We look for the biaxial strain in its plane at which Bi2Te3 (single layer) has a film height of 7.352 Å, within 0.010 Å. The runs use SCAN in GPAW. The search is limited to -1, 0, +1 and +2 %. Runs at other settings are not possible.

At 0 %, the first run gives 7.509 Å. Above target. With only one run the direction is unclear, so we test +2 %, which gives 7.358 Å. That matches 7.352 Å within the tolerance, and the search is done.